Selection from crystals that contain gadolinium by band gap

To find which of 8 crystals that contain gadolinium reaches a band gap of 1.00 eV within 0.10 eV, the band gap is calculated for one candidate after another with PBEsol in the unnamed code. For all candidates, the mean atomic mass is known beforehand:

| candidate | mean atomic mass (u) |
|---|---|
| GdN (Imm2) | 86 |
| GdHO2 (P2_1/m) | 48 |
| GdN (rock salt) | 86 |
| Gd2O3 (P-3m1) | 72 |
| GdMn (CsCl type) | 106 |
| GdN (zinc blende) | 86 |
| GdAg2 (I4/mmm) | 124 |
| GdPd3 (Pm-3m) | 119 |

Earlier results for crystals that contain gadolinium show that those with a higher mean atomic mass mostly have a smaller band gap. This guides the choice.

The first candidate is GdAg2, with a calculated band gap of 0.00 eV. This is too low, so the next candidate has a lower mean atomic mass: GdPd3, with 119 u. It gives 0.00 eV. The value is below the target, so GdMn comes next. Its mean atomic mass, 106 u, is lower, and its result is 0.00 eV. Since the value is below the target, a candidate with a lower mean atomic mass follows: GdN (Imm2), at 86 u. Result: 1.05 eV. This is the crystal that was looked for, after four runs.